# Finding the biaxial strain in the (001) plane that gives Pt2Ru2Si3Ge (Pm) a chosen in-plane stress

Using PBE in VASP, we look for the biaxial strain in the (001) plane that gives Pt2Ru2Si3Ge (Pm) an in-plane stress of 3.59 GPa, within 0.90 GPa. Calculations are available only at the following settings: -3, -1.5, +1.5 and +3 %.

At +3 %, the starting point, the result is 7.87 GPa. It helps here to recall that more stretching needs more tensile stress. The value obtained so far is too high, so the next run uses −1.5 %, on the side this indicates, and yields −4.71 GPa. Drawing a straight line through the last two results, we expect the target at about +1.5 %. The closest setting we can use is +1.5 %. It gives 4.20 GPa. This lies within the tolerance of the target, so the search ends after three runs.